This search covers 9 crystals that contain molybdenum. The target is a band gap of 5.1 eV, with a tolerance of 0.1 eV, and I calculate the candidates singly with PBE0@PBE in GPAW 26.7.0. The starting point was a set of structures relaxed earlier with rev-vdW-DF2.

The mean atomic mass of each candidate is already known and is listed below.

| candidate | mean atomic mass (u) |
|---|---|
| Mo2Te3Se (P3m1) | 108.9 |
| WMoS4 (Pmma) | 68.0 |
| Mo2TeSe2S (P3m1) | 84.9 |
| Mo2TeSe3 (P3m1) | 92.7 |
| Mo2SeS3 (P3m1) | 61.2 |
| CdMoTeO6 (P-42_1m) | 48.0 |
| Mo2Te3Se (P-6m2) | 108.9 |
| WMoTe3Se (P3m1) | 123.6 |
| Mo4Te7Se (Pm) | 113.0 |

Earlier results for crystals that contain molybdenum show that those with a higher mean atomic mass mostly have a smaller band gap, and I used this to guide my choice. First I calculated Mo2TeSe3, and the band gap is 1.8 eV. Since the result is too low, I moved to CdMoTeO6, whose mean atomic mass is lower at 48.0 u. The result is 5.2 eV. With 5.2 eV for CdMoTeO6, the target of 5.1 eV is met. In all I made two runs.